We look for the biaxial strain in the (0001) plane that brings the density of ZrSnO3 (R3m) to 5.964 g/cm³, to within 0.005 g/cm³, with PBEsol calculations run in VASP. The available settings are -1, -0.5, 0, +0.5 and +1 %, and no others.

A first calculation at -0.5 % yields 5.948 g/cm³. The current result is too low. Because stretching a crystal usually lowers its density, the step goes to -1 %. It gives 5.974 g/cm³. Neither -1 % nor -0.5 %, two neighbouring settings, gives a result within the tolerance, although 5.964 g/cm³ lies between their results. -1 % comes closest with 5.974 g/cm³. The interpolated setting is about -0.81 %.